Target: a minimum direct gap of 1.7 eV, within 0.1 eV, among 11 crystals of four elements. Candidates are calculated sequentially with PBEsol in Quantum ESPRESSO. The crystal structures were relaxed beforehand with r2SCAN.

The mean atomic mass of each candidate is already known and is listed below.

| candidate | structure | mean atomic mass (u) |
|---|---|---|
| TaPb2BiO6 | Pmm2 | 90.0 |
| KYSn2O6 | P4/mmm | 46.1 |
| LaTa2AlO8 | C2 | 54.6 |
| ScCdS2Cl | P2/m | 51.4 |
| InCdS2Cl | P2/m | 65.4 |
| YNbCd2O6 | Cc | 50.3 |
| HgPb3Se2S2 | Cm | 130.5 |
| SrCaC2O6 | Pmc2_1 | 24.8 |
| TaAlPb2O6 | Pmm2 | 71.8 |
| ScTaPb2O6 | Pmm2 | 73.6 |
| YMg2NbO6 | Cc | 32.6 |

Among crystals of four elements, a higher mean atomic mass has mostly gone with a smaller minimum direct gap in earlier results. The search uses this to decide which candidate to try.

1. First, LaTa2AlO8 is calculated, giving 3.5 eV.
2. Too high. The next choice is TaPb2BiO6, whose mean atomic mass of 90.0 u is higher, and it yields 1.6 eV.

With this result inside the tolerance, the crystal sought has been found.